Selection of a crystal from crystals that contain gallium by its band gap

Sought: a crystal among 11 crystals that contain gallium whose band gap is 2.050 eV, within 0.080 eV. The band gap is obtained with LDA in CP2K 2026.2, for one candidate at a time.

The formation energy of each candidate, known from earlier calculations, is listed in the following table.

```
candidate     structure  formation energy (eV/atom)
Al2GaAsN4         P-42m                      -0.735
AlGa2InAs2P2         Pm                      -0.350
AlGa2N3            Immm                      -0.765
ScGaGe2Te5          R3m                      -0.423
GaInO3              R3c                      -1.947
MgGaP2C2           Pmm2                       0.263
AlGa4Sb5            R3m                      -0.155
Al2GaN3            P3m1                      -1.440
GaInTe2           P-3m1                      -0.303
GaInCdO4           Imma                      -1.749
AlGaIn2Sb4        P-4m2                      -0.128
```

Among crystals that contain gallium, a higher formation energy has mostly been found together with a smaller band gap in earlier results, and the selection was guided accordingly.

The calculation for the first candidate, MgGaP2C2, yields 0.000 eV. The last value lies below the target. Moving to a lower formation energy, Al2GaN3 (-1.440 eV/atom) is calculated, and 3.010 eV is obtained. A straight line through the last two results puts the target at a formation energy of about -0.897 eV/atom. Of the remaining candidates, AlGa2N3 comes closest with -0.765 eV/atom, and it gives 1.128 eV. The search is concluded without a match. From the results obtained and the rule used to guide the search, the wanted crystal is expected to have a formation energy between -1.440 eV/atom and -0.765 eV/atom, but none of the untried candidates falls within this interval. The closest value found was that of AlGa2N3, 1.128 eV.